Lattice parameter a of HgSn2Pb2Te5 (P4mm) as a function of pressure

We look for the pressure at which HgSn2Pb2Te5 (P4mm) has a lattice parameter a of 4.34 Å. A deviation of up to 0.01 Å is accepted. Each run is a PBEsol calculation with GPAW. The list of possible settings is fixed: 0, 1, 2 and 4 GPa. Runs at other settings are not possible.

The first run, at 0 GPa, gives 4.37 Å. The last result is too high. The relevant physics is that pressure usually shortens the lattice parameters. 1 GPa lies on the side this suggests. Its result is 4.34 Å. That is close enough to 4.34 Å. We stop after two runs.